### Searching crystals of space group I4/mmm for a wanted Debye temperature

Task: among 10 crystals of space group I4/mmm, find one with a Debye temperature of 337.1 K, within 20.0 K. Each candidate is calculated separately with PBEsol in Quantum ESPRESSO. Before starting, look at the mean nearest-neighbour distance of the candidates, which earlier calculations provide:

```
candidate  mean nearest-neighbour distance (Å)
AuPdSn                                  2.7480
CaPd2Ge2                                2.6439
BaFe2P2                                 2.4007
HfTi2C3                                 2.1364
CaRu2P2                                 2.4780
Sc2AlN3                                 2.0925
SrFe2As2                                2.4721
Sr2ZnN2                                 2.0973
ZrTi3H8                                 1.9193
K2SrSb2O7                               2.1357
```

The choice is guided by earlier results for crystals of space group I4/mmm, where a lower Debye temperature is mostly found together with a larger mean nearest-neighbour distance.

1. Starting with CaPd2Ge2, the result is 257.4 K.
2. With the value below the target, SrFe2As2 is chosen for its smaller mean nearest-neighbour distance of 2.4721 Å. It yields 340.8 K.

Here the search ends, since this is the crystal we wanted.